Calculations with PET-MAD-S 1.6 in UPET are used to find the share of Si replaced by V at which the formation energy of ZrRuSi (P-62m) is -0.1811 eV/atom, within 0.0400 eV/atom. Calculations can be carried out only at 0, 33.3, 66.7 and 100 %.

Starting at 66.7 %, the calculation returns -0.4346 eV/atom. This is below the target. To establish which way the value changes, a second run is made at 100 %, with the result -0.1668 eV/atom. This value meets the target of -0.1811 eV/atom within the tolerance, and no further run is needed. The setting at which the value would be exactly -0.1811 eV/atom is estimated by interpolation as about 98.2 %.